Worked solution: matching the lattice parameter c of Y2Al2SiGe (Amm2) by choice of pressure

The task is to find the pressure that brings the lattice parameter c of Y2Al2SiGe (Amm2) to 10.05 Å within 0.02 Å. I use PBEsol in CP2K for each run. Runs are only possible at 0, 4, 8 and 16 GPa.

The first run, at 0 GPa, gives 10.32 Å.

So far the value is too high. From physics, pressure usually shortens the lattice parameters. I therefore continue with 8 GPa, and the result is 10.04 Å. This satisfies the tolerance, so no further run is needed.